Finding the strain along [11-20] under uniaxial stress that gives AgBiS2 (R-3m) a specified band gap

For AgBiS2 (R-3m), the strain along [11-20] under uniaxial stress is sought at which the band gap equals 0.42 eV within a tolerance of 0.01 eV. The calculations are done with PBE in Quantum ESPRESSO 7.5. Before these calculations, the structures were relaxed with PBEsol. The settings for which runs can be made are limited to 0, +1.2, +2.4 and +3.6 %. Values between or beyond these cannot be calculated.

The initial calculation at +1.2 % yields 0.34 eV.

As the value falls short of the target and one point gives no direction, a second calculation is carried out at 0 %. It yields 0.42 eV. The result agrees with the target of 0.42 eV within the tolerance, so the search is complete after two runs.